## Adjustment of biaxial strain in its plane to reach a specified mean nearest-neighbour distance for CuSnO2 (single layer)

A target mean nearest-neighbour distance of 2.048 Å for CuSnO2 (single layer), within 0.002 Å, is approached by varying the biaxial strain in its plane, with each run computed using PBE in Quantum ESPRESSO. The search was confined to the discrete settings -1.5, -0.75, 0, +0.75 and +1.5 %.

An initial run at 0 % yields 2.028 Å.
Because stretching a crystal usually moves its atoms apart and the current value was too low, +0.75 % was chosen for the next run, giving 2.038 Å.
A straight line through the last two runs reaches the target at about +1.50 %. The nearest available setting, +1.5 %, gives 2.048 Å.
The target of 2.048 Å is thus met within the tolerance, and no further runs were required.